Finding the biaxial strain in the (001) plane that gives GaAs (zinc blende) the desired in-plane stress

Calculations with PBE in GPAW were used to determine at which biaxial strain in the (001) plane the in-plane stress of GaAs (zinc blende) comes to 2.0 GPa, within 0.2 GPa. Runs are available at -2, -1, +1 and +2 % and at no other settings, which means the setting in question can only be one of these.

At -2 %, the first value obtained is -2.3 GPa. It is known that more stretching needs more tensile stress. With the current value too low, this pointed the search toward -1 %, and the run there gave -1.1 GPa. Drawing a straight line through the two most recent points puts the target at roughly +1.6 %, and the run at +2 %, the nearest available setting, yields 1.9 GPa. With 1.9 GPa at +2 %, the target of 2.0 GPa is met, after three runs in total.